The runs below search for the thickness of a film with (10-11) faces that gives AlGaO3 (R-3) a surface energy of 1.070 J/m², allowing 0.030 J/m² either way. They were done with SevenNet-l3i5 in SevenNet. The data set contains runs for 4, 8.1, 12.1 and 16.1 Å, and for no other settings.

The first setting tried is 12.1 Å, and the result is 1.602 J/m².

The value is above the target, and a single run does not show the direction to take. A second run at 4 Å gives 1.086 J/m². This is within the tolerance, and the search ends after two runs.